For Ta2NbRu3 (P4/mmm), the question was at which pressure its lattice parameter a would equal 2.95 Å, within 0.01 Å. It was answered with PET-OMAD-S calculations run in UPET 0.3.1. Runs were possible only at 0, 5, 10 and 20 GPa.

A first run was made at 0 GPa, giving 3.05 Å. The last value was too high. The next setting, 5 GPa, was taken from the side indicated by the fact that pressure usually shortens the lattice parameters, and the run gave 3.02 Å.

A linear estimate from the last two runs put the target at about 16.7 GPa, so the next run was at 20 GPa, the closest setting available. It gave 2.95 Å. The run at 20 GPa gave 2.95 Å, close enough to 2.95 Å, so no further runs were made. The search took three runs.